**The pressure at which Cs2BaZrS4 (P-3m1) reaches a given density**

Target: a density of 4.13 g/cm³ for Cs2BaZrS4 (P-3m1), within 0.01 g/cm³. Variable: pressure. Method: CHGNet 0.3.0 in the chgnet package. The calculations can be done at 0, 0.5, 1 and 2 GPa and at no other setting.

Start at 1 GPa. Result: 4.24 g/cm³.

Because pressure raises the density and the current value is too high, the next setting to try is 0.5 GPa. This yields 4.18 g/cm³.

From the last two runs, a straight line puts the target at about 0.08 GPa. At 0 GPa the value is 4.13 g/cm³.

That meets the tolerance, and the search stops after three runs.